Using PBEsol in the unnamed code, we searched among 16 bismuth-doped crystals for one whose change in volume per atom is 1.413 %, allowing a deviation of 0.200 %, and calculated the candidates one by one. Earlier calculations have already given the distance to the site's neighbours for every candidate, and these values are collected in the following table.

```
candidate    crystal structure                      defect  mean distance to neighbours (Å)
Ga2Se3                      Cc  Bi-doped, cell of 50 atoms                            2.704
SrSiO3        cubic perovskite  Bi-doped, cell of 40 atoms                            2.579
Co2CuS4                 spinel  Bi-doped, cell of 28 atoms                            2.554
Zn5CdTe3Se3               P3m1  Bi-doped, cell of 36 atoms                            2.639
Mg2InAgS4                I-42m  Bi-doped, cell of 40 atoms                            2.736
Mg3ZnO4                   Cmmm  Bi-doped, cell of 48 atoms                            2.310
MgPbTeSe                   R3m  Bi-doped, cell of 28 atoms                            3.089
Cu3Sn                 P6_3/mmc  Bi-doped, cell of 24 atoms                            2.821
ZrZn4Sb2As2             P4/mmm  Bi-doped, cell of 36 atoms                            3.035
Ga2TeS2                 I4_1md  Bi-doped, cell of 40 atoms                            2.710
PdPtSiGe                P2_1/m  Bi-doped, cell of 32 atoms                            2.835
Mg3Zn2O5                  R-3m  Bi-doped, cell of 70 atoms                            2.316
Ag                    P6_3/mmc  Bi-doped, cell of 48 atoms                            2.957
Si2GeO6                     C2  Bi-doped, cell of 36 atoms                            2.088
Ti4HgPbC2                P-6m2  Bi-doped, cell of 32 atoms                            3.074
SnPb5Te4S2                  Pm  Bi-doped, cell of 24 atoms                            3.056
```

The selection was guided by the trend seen earlier for bismuth-doped crystals, in which a larger distance to the site's neighbours mostly comes with a smaller change in volume per atom.

1. We began with Bi-doped Ga2TeS2 and obtained a change in volume per atom of -0.060 %.
2. That was lower than wanted, so the search continued with Bi-doped Co2CuS4, which has a smaller distance to the site's neighbours at 2.554 Å. Its result was 6.301 %.
3. Drawing a straight line through the two most recent results points to a distance to the site's neighbours of roughly 2.674 Å. Among the candidates left, Bi-doped Ga2Se3 lies closest, at 2.704 Å, and its calculation returned 0.990 %.
4. The result was too low. We therefore chose a candidate with a smaller distance to the site's neighbours, Bi-doped Zn5CdTe3Se3 with 2.639 Å, and obtained 1.263 %.

With this result the sought crystal had been found, and no further candidates were examined.